### Which strain along [0001] under uniaxial stress gives the target mean nearest-neighbour distance in TaN (WC type)

The question is what strain along [0001] under uniaxial stress brings the mean nearest-neighbour distance of TaN (WC type) to 2.2251 Å, give or take 0.0010 Å. It is settled by r2SCAN calculations in the unnamed code. The available settings are 0, +1.2, +2.4 and +3.6 %, and no others.

The first run, at +3.6 %, gives 2.2527 Å.

+1.2 % is tried next because the value so far is too high and stretching a crystal usually moves its atoms apart. The result is 2.2344 Å.

The last two runs, joined by a straight line, point to about 0.0 %. The run is made at 0 %, the nearest setting, and gives 2.2257 Å.

The result is within the tolerance. The search is complete after three runs.